At which pressure does the lattice parameter a of Si3Ge (Pmm2) reach 3.8365 Å, within 0.0030 Å? Calculations with PET-OMAD-S in UPET 0.3.1 answer this. The available settings are 0, 1, 2, 3 and 4 GPa. Runs at other settings are not possible.

The first run, at 4 GPa, gives 3.8240 Å. With the value too low, the search moves toward 3 GPa because pressure usually shortens the lattice parameters. That run gives 3.8369 Å. This is within the tolerance, so the search ends. Interpolated setting for exactly 3.8365 Å: about 3.03 GPa.